Sc (hcp): setting the mean nearest-neighbour distance through the choice of pressure

The aim was a mean nearest-neighbour distance of 3.09 Å for Sc (hcp), to within 0.01 Å, by adjusting the pressure. The calculations used LDA in GPAW 26.7.0. It should be said that the calculations are restricted to 0, 2, 4 and 6 GPa.

At 4 GPa, the calculation gives 3.06 Å. Because pressure usually brings the atoms closer together, and the current value is too low, the appropriate next step is 2 GPa. The run there gives 3.09 Å. This lies within the tolerance, so the search ends here.